We set out to find which of 12 crystals that contain nickel has a Young's modulus of 205.69 GPa, within 2.00 GPa, calculating the Young's modulus with EAM in LAMMPS 22 Jul 2025 for one candidate at a time. The volume per atom of each candidate is known from earlier calculations and is listed in the table below.

| candidate | volume per atom (Å³) |
|---|---|
| Ni3Au (Cu3Au type) | 12.37 |
| Ni2Pd (Immm) | 12.41 |
| Ni3Au (Imm2) | 12.54 |
| Ni5Pt (C2/m) | 11.20 |
| Fe6Ni5Pt (P4/mmm) | 11.55 |
| Fe3Co2Ni (P-3m1) | 11.42 |
| Fe2Co2Ni3Pd (Pmm2) | 11.74 |
| Fe2NiPt (I4/mmm) | 11.78 |
| NiAu7 (Fm-3m) | 16.32 |
| Fe3Co3Ni2 (P2/m) | 11.26 |
| Fe6Co5Ni (Pmmm) | 11.40 |
| Co3NiCu (Imm2) | 11.23 |

Within crystals that contain nickel, earlier results show the volume per atom and the Young's modulus moving in opposite directions for the most part, with a larger volume per atom mostly meaning a lower Young's modulus, and this informed the order of the search. The search opened with Fe2Co2Ni3Pd, which gave 145.89 GPa. The result was too low. We therefore chose a candidate with a smaller volume per atom, Ni5Pt with 11.20 Å³, and obtained 205.53 GPa. The search therefore stopped with this crystal as the one being looked for.